Using PBEsol in VASP 6.6.1, we search for the pressure at which the lattice parameter a of TaGeSnC (P3m1) equals 3.158 Å to within 0.006 Å. In answering this, we are restricted to the settings at which a run can be made, namely 0, 3, 6 and 12 GPa.

At 0 GPa, the first calculation gives a value of 3.274 Å. We know that pressure usually shortens the lattice parameters. With the current value too high, this points us toward 3 GPa, and the run there gives 3.242 Å. Fitting a straight line to the last two points, we expect the target at about 10.9 GPa, so the next run is at 12 GPa, the nearest available setting. It yields 3.161 Å. This meets the target of 3.158 Å within the tolerance, which brings the search to an end.